### Effective hole mass among crystals of space group R3m

Question: which of 14 crystals of space group R3m has an effective hole mass of 0.598 mₑ, within 0.020 mₑ? The effective hole mass is calculated with PBE in the unnamed plane-wave code, one candidate at a time.

Below is the minimum direct gap for each candidate, taken from earlier calculations.

| candidate | minimum direct gap (eV) |
|---|---|
| GeSnTeSe | 0.4 |
| Al4GaAs4P | 1.3 |
| YSc5In2N8 | 1.3 |
| Si6GeC7 | 3.1 |
| YSc2Al2N5 | 1.3 |
| Al7As6P | 1.9 |
| Ga3InP4 | 0.9 |
| SnPb4Te2Se3 | 0.4 |
| B4P3N | 0.9 |
| Hg2Pb2SeS3 | 0.8 |
| ZrHf2TiO8 | 2.0 |
| Al2Ga3As4P | 0.7 |
| Si9Ge | 1.3 |
| Ca2Zn3Te3Se2 | 0.6 |

In crystals of space group R3m, the effective hole mass is mostly larger where the minimum direct gap is larger. Earlier results show this, and we use it to choose.

For Al7As6P, the first candidate, the calculation gives 0.256 mₑ.

Too low. Next comes a crystal with a larger minimum direct gap, Si6GeC7 (3.1 eV). Result: 0.611 mₑ.

Si6GeC7 reaches the target with 0.611 mₑ.